## Picking a crystal by its mean nearest-neighbour distance: a look at crystals that contain nitrogen

Here the goal is a mean nearest-neighbour distance of 1.864 Å, to within 0.020 Å, and the candidates are 13 crystals that contain nitrogen. Using GFN1-xTB in tblite, we calculate them one at a time.

To guide the search, the mean atomic mass of each candidate is listed below:

\begin{tabular}{lr}
\hline
candidate & mean atomic mass (u) \\
\hline
ZrSi5N8 (I-4) & 25 \\
B2PN (Amm2) & 17 \\
Si5CN8 (I-4) & 19 \\
B2PN (Pmn2\_1) & 17 \\
ZrSi4GeN8 (P1) & 28 \\
Ti3CN2 (P-3m1) & 31 \\
TiSi5N8 (F-43m) & 21 \\
B3PN2 (I-4m2) & 15 \\
B2AsN (R3m) & 28 \\
AlGa4As4N (R3m) & 62 \\
HfSi2N4 (Imma) & 42 \\
B4AsP2N (Amm2) & 24 \\
GaB3AsN3 (Pmm2) & 27 \\
\hline
\end{tabular}

Past results for crystals that contain nitrogen point the way, since a higher mean atomic mass in these crystals has mostly come with a larger mean nearest-neighbour distance.

1. We start with B2PN (Pmn2_1), which comes out at 1.691 Å.
2. That falls short of the target, which points to a higher mean atomic mass. The choice is GaB3AsN3, with a mean atomic mass of 27 u, and it comes out at 1.580 Å.
3. Contrary to the rule of thumb, GaB3AsN3 takes us further from the target. The mean atomic mass is clearly not the whole story, but the search continues. Since the value falls short, we look for a higher mean atomic mass and choose HfSi2N4, with 42 u. Its result is 1.868 Å.

That matches the target of 1.864 Å, so this crystal is the one the search was after.